Among 8 crystals that contain silicon, the aim is to find a crystal with an effective electron mass of 0.629 mₑ, within 0.020 mₑ. Each candidate is calculated in turn, using revPBE in VASP.

Each candidate's band gap has been calculated before, and the table below summarizes these results.

| candidate | structure | band gap (eV) |
|---|---|---|
| ZrSi3Ge2N8 | R-3m | 0.71 |
| Si3Ge | P3m1 | 0.49 |
| SiGeSn2O8 | P1 | 2.57 |
| SnSiO4 | C2 | 2.47 |
| Si3SnC4 | Amm2 | 0.86 |
| Zr2Si3GeN8 | R-3m | 2.20 |
| Zr3Si3N8 | R-3m | 1.11 |
| SiGeSn2O8 | P-1 | 1.12 |

Since, among crystals that contain silicon, the effective electron mass has mostly been larger where the band gap is larger, the workflow takes this into account when choosing the next candidate. Starting the search, SiGeSn2O8 (P-1) is calculated first and gives 0.210 mₑ. The result falls short of the target, so the search moves to SiGeSn2O8 (P1), whose band gap of 2.57 eV is larger. It gives 0.628 mₑ. Since the result lies within the tolerance around the target of 0.629 mₑ, this crystal is the one sought, and the search is complete.